### Finding the thickness of a film with (110) faces that gives GaP (zinc blende) a chosen surface energy

The question now is at which thickness of a film with (110) faces the surface energy of GaP (zinc blende) reaches 0.891 J/m², to within 0.001 J/m². I answer it with PBEsol calculations in Quantum ESPRESSO. Keep in mind that the only settings I am able to compute are 3.8, 7.7, 11.5 and 15.4 Å.

My first calculation is at 15.4 Å. It gives 0.894 J/m². My first run used a setting at one end of the range, and the value came out too high. That leaves settings on one side only, so I try 11.5 Å next, which gives 0.891 J/m². That meets the target 0.891 J/m² within the tolerance, and I stop.